### Choice of a crystal among crystals that contain arsenic by shear modulus

A shear modulus of 27.9 GPa, within 0.8 GPa, is the target for a search among 9 crystals that contain arsenic. The calculations use PET-OMat-S in UPET 0.3.1, one candidate after another. The formation energy of each candidate is known from earlier calculations and is listed below.

| candidate | structure | formation energy (eV/atom) |
|---|---|---|
| AlIn2As2N | Imm2 | −0.163 |
| In4SbAs3 | Pc | −0.194 |
| Al8As7P | Pmm2 | −0.496 |
| Na2FeCoAs2 | P-4m2 | −0.320 |
| AlGaAsN | Pm | −0.421 |
| Al2In3As4P | Cm | −0.331 |
| Ga2TlAs3 | I-4m2 | −0.157 |
| Ga4SbAs3 | Pmm2 | −0.267 |
| ZnSiAsP | Cc | −0.256 |

Earlier results for crystals that contain arsenic show that those with a higher formation energy mostly have a lower shear modulus. This guides the choice among the candidates. The calculation for Al8As7P comes first and yields 40.4 GPa. Since the value lies above the target, Na2FeCoAs2 is chosen next for its higher formation energy of −0.320 eV/atom. It yields 28.5 GPa. This crystal meets the target of 27.9 GPa within the tolerance and is the one that was looked for.